This search looks for the share of Co replaced by Ni at which the net spin moment per atom of CoCu2Ag (P3m1) comes to 0.17 μB, within 0.01 μB. Each run uses PBEsol in the unnamed plane-wave code. Only the values 0, 25, 50 and 75 % can be sampled in the calculations.

We start at 25 %. The result is 0.33 μB. Too high so far. To find the direction, a second run is made at 0 %, giving 0.41 μB. From a straight line through the last two points, the target lies at about 75 %. The run at 75 % gives 0.17 μB. The result is within the tolerance, so the search stops. In total we made three runs.